## Selecting among crystals of space group Fmm2 a crystal with a prescribed minimum direct gap

From 12 crystals of space group Fmm2, a crystal is to be identified whose minimum direct gap is 2.74 eV, within 0.20 eV. The minimum direct gap is obtained one candidate at a time from r2SCAN calculations in VASP.

The volume per atom of each candidate is known from earlier calculations and is listed below.

```
candidate     volume per atom (Å³)
ZnCu2GeSe2S2                 20.09
Si3SnO8                      19.89
Li2ZnGeSe2S2                 21.28
ZrSi3O8                      20.47
Na2HgSnTe2S2                 32.40
Cs2PtH3F3                    19.38
Y3GeN3O2                     12.59
Si3Ge                        21.85
Ba3Ti2O7                     14.36
Cs2Tl2Br3Cl3                 37.35
Mg2Pb2Te3Se                  38.13
ZnAg2GeSe2S2                 23.07
```

The choice is guided by earlier results for crystals of space group Fmm2: where the volume per atom is larger, the minimum direct gap mostly takes a smaller value.

The search begins with ZnAg2GeSe2S2. Its minimum direct gap is calculated to be 0.42 eV. The value is too low. Taking Y3GeN3O2 next, whose volume per atom is 12.59 Å³ and thus smaller, gives 2.91 eV. This lies within the tolerance, and the crystal is accordingly the one sought.